My aim in this section is to find the biaxial strain in the (001) plane at which Li4ZrTiSi2O10 (P4mm) attains an effective electron mass of 1.97 mₑ, to within 0.01 mₑ. The calculations were done with RPBE, using SIESTA. The crystal structures used here had previously been relaxed with PBEsol. The available data are limited to the settings -2.4, -1.2, 0, +1.2 and +2.4 %.

A first calculation at 0 % yields 2.04 mₑ.

The result exceeds the target. To learn which way to proceed, I ran a second calculation at −1.2 %, with the result 1.97 mₑ. This meets the target of 1.97 mₑ within the tolerance, which concludes the search.